This memo describes a search for the pressure at which Nb3V2N5 (R-3m) has a volume per atom of 9.643 Å³, with a tolerance of 0.008 Å³. The calculations use PBEsol in VASP 6.6.1. Calculations are available only at the following settings: 0, 2, 4 and 6 GPa.

The search begins at 0 GPa, which gives 9.703 Å³. The value so far is too high. Since pressure lowers the volume per atom, the next run uses 2 GPa, which gives 9.643 Å³. The result is close enough to the target, and the search stops after two runs.